# Selecting from crystals that contain barium by target band gap

Among 14 crystals that contain barium, the task is to find a crystal whose band gap is 1.7 eV to within 0.1 eV. The band gap is calculated with HSE06@PBE, in GPAW 26.7.0, candidate by candidate. Structures come from an earlier relaxation with PBEsol.

The candidates are listed below with their mean atomic mass, which is already known.

<table>
<tr><th>candidate</th><th>mean atomic mass (u)</th></tr>
<tr><td>BaSnP2O8 (P-3m1)</td><td>37.16</td></tr>
<tr><td>BaSrBrN (R3m)</td><td>79.72</td></tr>
<tr><td>BaCaO2 (P-6m2)</td><td>52.35</td></tr>
<tr><td>Cs2BaSnI6 (P4/m)</td><td>128.33</td></tr>
<tr><td>Ba2NbInO6 (P4/mmm)</td><td>57.84</td></tr>
<tr><td>BaHfAl2O6 (P2_1/m)</td><td>46.58</td></tr>
<tr><td>Ba3GeO5 (I4/mcm)</td><td>62.73</td></tr>
<tr><td>Ba2In2O5 (Pmm2)</td><td>64.92</td></tr>
<tr><td>Ba3CaTa2O9 (P-3m1)</td><td>63.86</td></tr>
<tr><td>Ba2CdHgSe4 (Pmn2_1)</td><td>112.94</td></tr>
<tr><td>BaSrAsI (R3m)</td><td>106.69</td></tr>
<tr><td>Ba2SrTeO6 (R-3)</td><td>58.59</td></tr>
<tr><td>BaSrZrHfO6 (F-43m)</td><td>59.07</td></tr>
<tr><td>BaPbSe2 (P4/mmm)</td><td>125.62</td></tr>
</table>

Among crystals that contain barium, a higher mean atomic mass has mostly gone with a smaller band gap in earlier results. The choice follows this. First comes BaHfAl2O6. Its band gap is 4.0 eV. Too high, so the search moves to a higher mean atomic mass and takes BaSrBrN, with 79.72 u. The result is 2.6 eV. By a linear estimate, the target corresponds to a mean atomic mass of about 101.02 u. Of the remaining candidates, BaSrAsI is closest at 106.69 u. Its result is 2.0 eV. A straight line through the last two results puts the target at a mean atomic mass of about 120.17 u. Of those left, BaPbSe2 comes nearest (125.62 u) and gives 1.5 eV. Drawing a straight line through the last two points gives a mean atomic mass of roughly 118.05 u. Nearest among the rest is Ba2CdHgSe4 (112.94 u), yielding 1.8 eV. The result for Ba2CdHgSe4, 1.8 eV, meets the target of 1.7 eV.